### Determination of the biaxial strain in the (100) plane at which Zn3P2 (P4_2/nmc) reaches a specified volume per atom

At which biaxial strain in the (100) plane does the volume per atom of Zn3P2 (P4_2/nmc) come to 18.1 Å³, to within 0.1 Å³? Calculations with PET-OMat-S in UPET are used to answer this. Calculations are available only at the following settings: -3, 0, +1.5 and +3 %.

A first calculation at 0 % returns 18.8 Å³.
So far the result is too high. It is known that stretching a crystal usually gives it more volume. The search therefore moves to -3 %, which yields 18.1 Å³.
This value meets the target of 18.1 Å³ within the tolerance, which concludes the search.